This search looks for the biaxial strain in the (100) plane that brings the density of GaCuTeSe (Cc) to 5.862 g/cm³, within 0.010 g/cm³, using PET-OMAD-S in UPET. The settings open to us are limited to -1, 0, +1 and +2 %.

Starting at +2 %: 5.708 g/cm³.

Stretching a crystal usually lowers its density. With the current value too low, that points to +1 %, which gives 5.784 g/cm³.

The last two runs give a linear estimate of about 0.0 %. Nearest available: 0 %, with 5.862 g/cm³.

Close enough to 5.862 g/cm³, and the search stops here.